# Selection by band gap within a set of crystals of two elements

Which of the 14 crystals of two elements has a band gap of 4.38 eV, within 0.30 eV? To answer this, candidates were calculated one after another with HSE06 in the unnamed code. For each candidate the mean atomic mass is already available, and the values are listed below.

```
candidate             mean atomic mass (u)
SiO2 (P3_221)                        20.03
ZnCu (CsCl type)                     64.46
MgBr2 (CdI2 type)                    61.37
RbBr (zinc blende)                   82.69
SiO2 (P3_121)                        20.03
PbO (P4/nmm)                        111.60
KI (zinc blende)                     83.00
ZnS2 (pyrite)                        43.17
BaS (CsCl type)                      84.70
MgTe (rock salt)                     75.95
MgTe (zinc blende)                   75.95
PbTe (zinc blende)                  167.40
PbSe (Cmcm)                         143.09
Li2Se (antifluorite)                 30.95
```

Among crystals of two elements, earlier results show that a higher mean atomic mass generally goes with a smaller band gap. This trend guided the choice of candidates. The initial candidate was MgBr2, whose band gap came out at 5.48 eV. With the result above the target, the search moved to RbBr, whose mean atomic mass is higher at 82.69 u, and obtained 5.17 eV. Fitting a straight line to the last two results suggests a mean atomic mass of roughly 137.02 u. PbSe, at 143.09 u, is the closest of the candidates left and gave 1.70 eV. A straight line through the last two results places the target at a mean atomic mass of about 96.44 u. Of the remaining candidates, BaS (84.70 u) comes closest, and it gave 2.44 eV. To raise the value, a candidate with a lower mean atomic mass was selected. KI (zinc blende), with 83.00 u, gave 4.88 eV. The search was therefore concluded without a match. The results, taken together with the guiding rule, place the mean atomic mass of the sought crystal between 83.00 u and 84.70 u, whereas no remaining candidate lies in that interval. Of the crystals examined, KI (zinc blende) came nearest, with 4.88 eV.